# Locating the shear strain between [1-100] and [0001] at which SiGe3 (P3m1) attains a given maximum zone-centre phonon frequency without LO shift

Using Tersoff in LAMMPS 22 Jul 2025, we determined the shear strain between [1-100] and [0001] required for the maximum zone-centre phonon frequency without LO shift of SiGe3 (P3m1) to equal 431.51 cm⁻¹ within 0.50 cm⁻¹. Runs are available at 0, +1.8, +3.6 and +5.4 % and at no other settings.

At 0 %, the initial run gave a value of 427.12 cm⁻¹. An extreme setting was used for the first run, and its value fell short of the target. The remaining candidates therefore all lay to one side of it. Moving to +1.8 % gave 431.40 cm⁻¹. The result is within the tolerance, and no further runs were needed. In total the search took two runs.